Search over share of V replaced by Hf for a target density of VCo (CsCl type)

For VCo (CsCl type), the question is which share of V replaced by Hf gives a density of 9.5 g/cm³ within 0.3 g/cm³. Each run is an r2SCAN calculation in the unnamed plane-wave code. The entries for this crystal cover 0, 25, 50, 75 and 100 % and no other settings.

Starting at 50 %, the run gives 10.3 g/cm³. Since the result exceeds the target and a single run cannot show the direction, 25 % is tried next. The result is 9.0 g/cm³. Between the neighbouring settings 25 % and 50 %, the result crosses the target of 9.5 g/cm³, but both values miss the tolerance. Closest is 25 %, giving 9.0 g/cm³. A straight line through the two results meets the target at roughly 35 %.